NiPtRu2 (P4/mmm): strain along [100] under uniaxial stress required for a given transverse strain

This search determined the strain along [100] under uniaxial stress at which the transverse strain of NiPtRu2 (P4/mmm) equalled -0.39 % within 0.08 %, using PBE in CP2K. The runs were restricted to the following settings: -2.4, -1.2, +1.2 and +2.4 %.

The search began at +2.4 %, where the calculation gave -0.74 %. -1.2 % was tried next and gave 0.41 %. It had been chosen because the value was too low and because a crystal that is stretched in one direction usually shrinks across it. A straight line through the last two runs reached the target at about +1.3 %. The nearest available setting, +1.2 %, gave -0.38 %. The target of -0.39 % was thereby met within the tolerance, and the search ended after three runs.